At what strain along [001] under uniaxial stress does the uniaxial stress of Ni3IrSi2Ge2 (Pm) come to 1.809 GPa, within 0.400 GPa? This is settled by calculations with PBEsol in VASP. No settings other than -2.4, -1.2, +1.2 and +2.4 % were accessible to the calculations.

The search starts at -1.2 %, which gives -1.898 GPa. Since more stretching needs more tensile stress and the present value is too low, +1.2 % is the natural next setting. It yields 1.848 GPa. The result meets the target of 1.809 GPa within the tolerance, so the search stops here.